# Target density within crystals of space group I-4m2

Target: a density of 4.742 g/cm³, within 0.090 g/cm³, among 11 crystals of space group I-4m2. Calculations run one candidate at a time, with PBEsol in SIESTA. The table gives the mean atomic mass of each candidate, known in advance.

| candidate | mean atomic mass (u) |
|---|---|
| Ga3As2P | 65.0 |
| Ge5SnPb4 | 131.1 |
| Ga3BiAs2 | 94.7 |
| GaIn4As2P3 | 77.2 |
| In5Sb3As2 | 108.9 |
| MnNiSb | 78.5 |
| Ga3P2N | 47.5 |
| Cd3TeS2 | 88.2 |
| InSi | 71.5 |
| Ga3AsP2 | 57.7 |
| ZrHfSi2O8 | 37.8 |

Guide for the choice: in earlier results for crystals of space group I-4m2, mean atomic mass and density mostly rise together, a higher mean atomic mass with a higher density.

In5Sb3As2 is calculated first and gives 5.558 g/cm³.

The value lies above the target. A lower mean atomic mass is called for, and Cd3TeS2, at 88.2 u, gives 5.227 g/cm³.

A straight line through the last two results puts the target at a mean atomic mass of about 57.9 u. Of those left, Ga3AsP2 comes nearest (57.7 u) and gives 4.496 g/cm³.

Following a straight line through the last two results, a mean atomic mass of about 68.0 u should fit. Ga3As2P, with 65.0 u, is the nearest remaining and gives 4.849 g/cm³.

Search closed without a match. The results so far and the search rule put the wanted mean atomic mass between 57.7 u and 65.0 u, but no untried candidate falls in that range. Closest: Ga3As2P, at 4.849 g/cm³.